## Finding the right pressure for the minimum direct gap of Au2S (Pn-3m)

The question was at which pressure the minimum direct gap of Au2S (Pn-3m) reaches 2.02 eV, to within 0.01 eV. I've tried to answer it with rMS-RPBEl calculations in VASP. The calculations can only be run at 0, 1, 2 and 4 GPa.

At 0 GPa, the starting point, the result was 2.24 eV. The first run used a setting at one end of the range, and its result was too high. That leaves only the settings on one side, so I tried 1 GPa next, which gave 2.20 eV. That step went the right way but not far enough, so I went further, to 4 GPa, which gave 2.02 eV. That falls within the tolerance, so no further runs were needed.